Here is our question. At which pressure does the density of Au (fcc) reach 19.43 g/cm³, within 0.09 g/cm³? We answer it with r2SCAN calculations in the unnamed plane-wave code. Keep in mind that only a few settings are available. They are -2, -1, 0, 0.9, 4.5, 9, 15, 22.5 and 30 GPa.

We begin at 0 GPa. The first run gives 18.65 g/cm³. The current value is too low. Here the physics helps, since pressure raises the density. The next setting is therefore 9 GPa. It gives 19.63 g/cm³.

Runs at 0 GPa and 9 GPa enclose the target. The next setting, 4.5 GPa, sits between them. It yields 19.17 g/cm³. Between 4.5 GPa and 9 GPa there are no more settings to try. The target of 19.43 g/cm³ sits between their two results. Both results fall outside the tolerance. We report 9 GPa as the closest, with 19.63 g/cm³. A straight line through both results meets the target near 7.04 GPa.